At what strain along [001] under uniaxial stress is the transverse strain of SnPbTeSe (P4/mmm) equal to −0.101 %, within 0.020 %? We settle this with LDA calculations in GPAW. Only the settings -3, -1.5, +1.5 and +3 % can actually be computed here.

Starting at +1.5 %, we obtain −0.071 %.
So far the result is too high. We know that a crystal that is stretched in one direction usually shrinks across it. That points us to +3 %, and this run gives −0.147 %.
So the search ends without a match. Between +1.5 % and +3 % the result crosses −0.101 %, yet both results miss the tolerance. We report +1.5 %, which gives −0.071 %, as the closest. A linear estimate puts the target at about +2.1 %.